This experiment searches 11 crystals of two elements for a volume per atom of 8.1 Å³, with a tolerance of 0.6 Å³. The volume per atom of each candidate is obtained separately with MACE-MPA-0 in MACE 0.3.16. For each candidate the mean atomic mass is known in advance. The table gives these values.

\begin{tabular}{lr}
\hline
candidate & mean atomic mass (u) \\
\hline
Ge3Sn (P-4m2) & 84.15 \\
Ti3N2 (R-3c) & 34.32 \\
MgHg2 (I4/mmm) & 141.83 \\
PtTe2 (CdI2 type) & 150.09 \\
NiB (Pnma) & 34.75 \\
OsAs2 (Pnnm) & 113.36 \\
SiC (wurtzite) & 20.05 \\
TcW3 (Pm-3n) & 162.13 \\
Al4Cu (R-3m) & 34.29 \\
FeAu (R-3m) & 126.41 \\
CoNi5 (C2/m) & 58.73 \\
\hline
\end{tabular}

Among crystals of two elements, earlier calculations indicate that a higher mean atomic mass usually goes with a larger volume per atom, and the search is guided accordingly.

Candidate 1: OsAs2. Result: 17.2 Å³. Too high. Moving to a lower mean atomic mass, the search takes NiB, whose mean atomic mass is 34.75 u, and obtains 7.9 Å³. That identifies the crystal in question, and the search stops here.